# Tuning BaO (rock salt) to a set mean nearest-neighbour distance through the share of Ba replaced by Sr

The mean nearest-neighbour distance of BaO (rock salt) depends on the share of Ba replaced by Sr. Which share of Ba replaced by Sr gives 2.78 Å, within 0.01 Å? PBE calculations in CP2K are used to find out. Runs are available only at 0, 25, 50, 75 and 100 %.

At 100 %, the first run gives 2.62 Å.

First run: extreme setting, value too low. Remaining settings lie on one side. Run at 50 % gives 2.73 Å.

A linear estimate from the last two runs puts the target at about 27 %. The next run is at 25 %, the nearest setting. Result: 2.78 Å.

That is close enough to 2.78 Å. Search done after three runs.